**Selecting one of the indium-doped crystals by change in volume per atom**

Which of 9 indium-doped crystals has a change in volume per atom of 3.21 %, within 0.20 %? I calculated the change in volume per atom with PBE in VASP, one candidate at a time.

Earlier calculations give the distance to the site's neighbours of all candidates, as listed below.

```
candidate	crystal structure	defect	mean distance to neighbours (Å)
SiGe	P3m1	In-doped, cell of 32 atoms	2.569
YNbSi2O8	I-4	In-doped, cell of 24 atoms	2.105
SnSe	rock salt	In-doped, cell of 32 atoms	3.036
Si3SnO8	C2/m	In-doped, cell of 36 atoms	2.115
Au	bcc	In-doped, cell of 32 atoms	2.880
AlAgO2	R-3m	In-doped, cell of 28 atoms	2.156
HfNbSi2O8	I-4m2	In-doped, cell of 36 atoms	1.964
MgZn2CdO4	Pm	In-doped, cell of 32 atoms	2.131
SiGe3	P3m1	In-doped, cell of 36 atoms	2.613
```

For indium-doped crystals, earlier results indicate that a larger distance to the site's neighbours mostly goes with a smaller value of change in volume per atom, and I chose the candidates with this in mind.

The first candidate is In-doped MgZn2CdO4, and its change in volume per atom comes out as 2.49 %. Since the result is too low, the next candidate has a smaller distance to the site's neighbours. I chose In-doped HfNbSi2O8 (1.964 Å), which gives 3.27 %. This is the crystal sought, with a value that matches 3.21 % within the tolerance.